### Target volume per atom within a set of crystals that contain tantalum

This report tracks a search among 13 crystals that contain tantalum for a volume per atom of 16.4 Å³ within 0.2 Å³, using SCAN in VASP 6.6.1, one candidate per run.

The candidates and their known mean atomic masses are listed below.

```json
[
  {"candidate": "Ta2NbMoO8 (P-1)", "mean atomic mass (u)": 56.56},
  {"candidate": "LaLuTa2O8 (P2)", "mean atomic mass (u)": 66.98},
  {"candidate": "Ta2SiC (Pmm2)", "mean atomic mass (u)": 100.50},
  {"candidate": "ScTaSn2O6 (Fm-3m)", "mean atomic mass (u)": 55.93},
  {"candidate": "TaGa2 (P6/mmm)", "mean atomic mass (u)": 106.80},
  {"candidate": "Ta2Mo3 (C2/m)", "mean atomic mass (u)": 129.95},
  {"candidate": "TaAl2 (P6/mmm)", "mean atomic mass (u)": 78.30},
  {"candidate": "Ta2Nb3VN6 (P3)", "mean atomic mass (u)": 64.63},
  {"candidate": "TaV2N3 (R32)", "mean atomic mass (u)": 54.14},
  {"candidate": "TaNbCN (Pmm2)", "mean atomic mass (u)": 74.97},
  {"candidate": "TaCuIr2 (P4/mmm)", "mean atomic mass (u)": 157.23},
  {"candidate": "Sr2ScTaO6 (Pmm2)", "mean atomic mass (u)": 49.71},
  {"candidate": "TaAl (P4/mmm)", "mean atomic mass (u)": 103.97}
]
```

Among crystals that contain tantalum, a higher mean atomic mass has mostly gone with a larger volume per atom in earlier results, and the choice follows this.

The first calculation, for Ta2SiC, gives 14.2 Å³. The value falls short, so we choose a higher mean atomic mass. Ta2Mo3, with 129.95 u, gives 16.3 Å³. The calculation for Ta2Mo3 gives 16.3 Å³, meeting the target. The search ends after two runs.